Aim: to find which of 12 crystals that contain nitrogen has a density of 6.982 g/cm³, within 0.400 g/cm³. The density is calculated with PET-MAD-S 1.6 in UPET, one candidate at a time. For each candidate the mean atomic mass is known in advance. The table gives these values.

| candidate | structure | mean atomic mass (u) |
|---|---|---|
| HfW2MoN4 | P3m1 | 87.3 |
| Y3ScGa2N6 | Cm | 44.6 |
| Zr2InN | P6_3/mmc | 77.8 |
| ZrSi2N4 | I-42d | 29.1 |
| SrRuN2 | P4/nmm | 54.2 |
| ZrHf3C2N2 | Pm | 84.8 |
| BN | wurtzite | 12.4 |
| YGa3N4 | Pmmm | 44.3 |
| NaCNO | R3m | 16.3 |
| Si2GeN4 | Pm | 26.4 |
| Ta4CN2 | I4/mmm | 109.1 |
| Hf2TiN3 | I4/mmm | 74.5 |

For crystals that contain nitrogen, previous results show that the density is mostly higher where the mean atomic mass is higher. The next candidate is chosen with this in mind. BN is calculated first, giving a density of 3.498 g/cm³. The result falls short of the target. The next candidate therefore has a higher mean atomic mass: YGa3N4 (44.3 u), which gives 6.794 g/cm³. The value 6.794 g/cm³ for YGa3N4 satisfies the target of 6.982 g/cm³, which ends the search after two runs.